This search went through 13 crystals of three elements to find one with a mean nearest-neighbour distance of 1.9641 Å, within 0.0200 Å, with the mean nearest-neighbour distance obtained for each candidate in turn from rev-vdW-DF2 calculations in VASP.

The mean atomic mass of each candidate was already known and is listed below.

| candidate | structure | mean atomic mass (u) |
|---|---|---|
| PdBrCl | Cc | 73.92 |
| LiGaO2 | P4mm | 27.17 |
| ReMoS4 | R3m | 68.40 |
| AlBAs2 | P3m1 | 46.91 |
| NbPtS4 | P2/m | 69.37 |
| Zn2SeS | P3m1 | 60.45 |
| CoBiS3 | C2/m | 72.82 |
| BeSiN2 | P-6m2 | 16.28 |
| CdSnO2 | Pmn2_1 | 65.78 |
| BrN2O | R-3m | 30.98 |
| Zn2TeSe | R3m | 84.33 |
| Ga4SbN3 | P3m1 | 55.33 |
| SiPbP2 | P3m1 | 74.31 |

Earlier results for crystals of three elements showed that those with a higher mean atomic mass mostly had a larger mean nearest-neighbour distance, and this guided the choice of candidates. NbPtS4 was taken first, and its mean nearest-neighbour distance came out at 2.4339 Å. With the result too high, we chose LiGaO2, whose mean atomic mass of 27.17 u was lower. Its calculation gave 1.8966 Å. The last two results, joined by a straight line, suggested a mean atomic mass of about 32.47 u. The next run was therefore for BrN2O, at 30.98 u, and gave 1.9695 Å. This was the crystal we had been looking for, and the search ended there.